### Selecting among crystals of four elements by bulk modulus

Which of 10 crystals of four elements has a bulk modulus of 212.88 GPa, within 7.00 GPa? To answer this, the bulk modulus is calculated for one candidate at a time with PET-OMat-S in UPET. Previous calculations give the volume per atom for each of the candidates. These values are set out in the table that follows.

| candidate | volume per atom (Å³) |
|---|---|
| HfTaSiC (R3m) | 14.828 |
| Al2GaTlSb4 (P-4m2) | 32.224 |
| TiTaNb2O8 (Pmmm) | 11.937 |
| Co4Ru2WMo (Amm2) | 12.449 |
| Sn2Pb3Se2S3 (C2/m) | 27.404 |
| YSc3InN5 (Cmmm) | 12.557 |
| Li2Mg2BiAs (P2_1/m) | 20.434 |
| Cd4SnSe3S2 (R-3m) | 23.354 |
| Y2Zr3Hf2Ti (Fmm2) | 24.156 |
| Al6PtRh4Ir (P4/mmm) | 13.758 |

Previous work on crystals of four elements shows that a larger volume per atom usually goes with a lower bulk modulus. Within crystals of four elements, this serves as a guide when choosing which candidate to calculate.

The first calculation, for Y2Zr3Hf2Ti, yields 73.09 GPa.

The value is too low. A crystal with a smaller volume per atom is taken next, TiTaNb2O8 (11.937 Å³), and gives 210.32 GPa.

The search therefore ends here, after two runs, with this crystal as the answer.